Our target is a minimum direct gap of 0.937 eV for AlGa2As3 (Imm2), with a tolerance of 0.020 eV. The quantity to vary is the biaxial strain in the (001) plane. Calculations are done with PBEsol+D3(BJ) in GPAW 26.7.0. Only the settings -2, -1, 0, +1 and +2 % are available for the calculations.

At 0 %, the calculation gives 1.063 eV. The result is above the target. To learn which way the value moves, we run at +2 %. This gives 0.786 eV. A linear estimate from the last two runs gives about +0.9 %. The nearest setting we can use is +1 %. There the value is 0.928 eV. That is close enough to 0.937 eV. No further run is needed.